Target: Young's modulus of 403.09 GPa, within 10.00 GPa, among 13 crystals that contain carbon. Method PET-OMAD-S, program UPET, one candidate per run.

For reference, the formation energy of each candidate, known from previous calculations, is tabulated here.

```
candidate,formation energy (eV/atom)
Hf2NbCN2 (P3m1),-1.50
Ga4C3 (R-3m),0.51
HfTa2Nb2C5 (P-1),-0.76
Si13C (R3),0.04
NbW2CN2 (P-6m2),-0.70
VW2CN2 (Amm2),-0.53
Na4Au2SeC (Amm2),-0.10
ZrSiCN (P4/mmm),-0.46
HfSi7C8 (Pm),-0.15
Ti5V2C2N5 (R3m),-1.50
ZrHf3As3C (Amm2),-0.97
Ti3InC (Pm-3m),-0.63
HfTa2C3 (I4/mmm),-0.82
```

Previous results show that, for crystals that contain carbon, the formation energies and Young's moduli mostly move in opposite directions: a higher formation energy goes with a lower Young's modulus. The choice was made accordingly.

First run, Ti3InC: Young's modulus 201.04 GPa.

To raise the value, Hf2NbCN2 is calculated (formation energy -1.50 eV/atom, lower): 403.08 GPa.

Hf2NbCN2 meets the target with 403.08 GPa, after two runs.